# Looking through crystals that contain magnesium for a given formation energy

Goal: a formation energy of -3.06 eV/atom, within 0.10 eV/atom, among 9 crystals that contain magnesium. The formation energy comes from LDA calculations in VASP, one candidate at a time. Earlier calculations already give the volume per atom for every candidate. These values are collected in the following table.

| candidate | volume per atom (Å³) |
|---|---|
| MgZn3Cd2Se6 (P31m) | 24.09 |
| MgCd3Te2Se2 (P3m1) | 29.96 |
| CaMg2 (I4/mmm) | 26.34 |
| MgCdO2 (P4/nmm) | 11.09 |
| LaLuMgO4 (I4mm) | 12.04 |
| MgSiO3 (Pnma) | 8.00 |
| Mg3Cu2Ag3 (C222) | 15.33 |
| Mg2PbBiBr3 (P4/mmm) | 29.17 |
| MgAg2 (cubic Laves) | 18.14 |

For crystals that contain magnesium, those whose volume per atom is larger have mostly had a formation energy that is higher as well, according to earlier results. That guides which candidate comes next.

The calculation for MgZn3Cd2Se6, the first candidate, gives -0.69 eV/atom. Too high, so I pick MgSiO3, whose volume per atom is smaller at 8.00 Å³. Its result is -3.12 eV/atom. The search is complete after two runs, since this crystal is the one that was looked for.